Searching among crystals of space group Fm-3m for a chosen minimum direct gap

Here the search runs over 9 crystals of space group Fm-3m: the aim is a minimum direct gap of 1.32 eV, within 0.20 eV, and each candidate is calculated on its own with GLLB-SC in GPAW 26.7.0. Each structure had first been relaxed with r2SCAN, a separate method from that used for the calculations themselves.

What we do know beforehand is the mean atomic mass of every candidate, as follows.

| candidate | mean atomic mass (u) |
|---|---|
| SbF3 | 44.7 |
| CsTlBr3 | 115.4 |
| Li3Bi | 57.4 |
| Cs2KInI6 | 118.1 |
| AsF3 | 33.0 |
| K2PbF6 | 44.4 |
| Cs2InAgCl6 | 70.1 |
| K3Sb | 59.8 |
| Cs2LiYCl6 | 57.4 |

Among crystals of space group Fm-3m, a higher mean atomic mass has usually gone together with a smaller minimum direct gap. That pattern steers the search.

First up is K3Sb: its minimum direct gap comes out at 2.84 eV. The last result is too high. Going to a higher mean atomic mass means Cs2InAgCl6, with 70.1 u, and its result is 2.51 eV. From the last two results, the linear estimate is a mean atomic mass of about 107.2 u. CsTlBr3 comes nearest among those not yet tried, with 115.4 u, and gives 1.39 eV. This crystal is the one the search set out to find.